## Searching crystals that contain caesium for a chosen band gap

Which of 15 crystals that contain caesium has a band gap of 6.7 eV, within 0.2 eV? To find out, the band gap is calculated with PBEsol in SIESTA, one candidate at a time. The atomic positions and cell shapes were taken from r2SCAN relaxations done beforehand. We already have the mean atomic mass of each crystal, as listed here.

| candidate | mean atomic mass (u) |
|---|---|
| Cs3LuBr6 (Fm-3m) | 105.3 |
| CsLaNb2O7 (P4/mmm) | 51.8 |
| Cs2AuSbI6 (P4/mmm) | 134.6 |
| CsLaSb2O7 (P4/mmm) | 57.0 |
| Cs2AuBiI6 (P4/mmm) | 143.3 |
| Cs4Te3Se3 (P1) | 115.1 |
| Cs2AgBiI2Br4 (I4/mmm) | 115.6 |
| Cs2Tl2Br3Cl3 (Fmm2) | 102.1 |
| Cs2ZrI3Br3 (R3m) | 108.6 |
| Cs2YAuI6 (P4/mmm) | 131.3 |
| Cs2PtH3F3 (Fmm2) | 57.9 |
| Cs3KTi2Ag4Te8 (Amm2) | 110.3 |
| Cs3LaBr6 (Fm-3m) | 101.7 |
| CsAuC2N2 (R-3) | 63.7 |
| CsAlF4 (I-4m2) | 39.3 |

A pattern from earlier results for crystals that contain caesium helps here: those whose mean atomic mass is higher mostly have a band gap that is smaller.

Calculated first, Cs2AuBiI6 yields a band gap of 0.0 eV. The result is too low. Aiming higher, we pick a candidate with a lower mean atomic mass, namely CsAlF4 with 39.3 u, and obtain 6.7 eV. The value lies within the tolerance, which makes this crystal the answer to the search.